### Choice of biaxial strain in the (0001) plane for a target volume per atom of Mg2AsCl (P3m1)

The aim is to find the biaxial strain in the (0001) plane at which the volume per atom of Mg2AsCl (P3m1) reaches 23.62 Å³, within 0.08 Å³. Calculations with PBEsol in GPAW are used. Results can be obtained for -2.4, -1.2, 0, +1.2 and +2.4 %, but not for intermediate or other settings.

A first run at 0 % gives 22.83 Å³. Because stretching a crystal usually gives it more volume, a value that is too low points to the next setting, +1.2 %. It gives 23.23 Å³.

A straight line through the two latest results meets the target near +2.4 %, so +2.4 % is run next. It gives 23.64 Å³. The target of 23.62 Å³ is reached at +2.4 %, with 23.64 Å³, after three runs.

The runs, listed in the order in which they were made:

```
strain (%)  volume per atom (Å³)
0                          22.83
1.2                        23.23
2.4                        23.64
```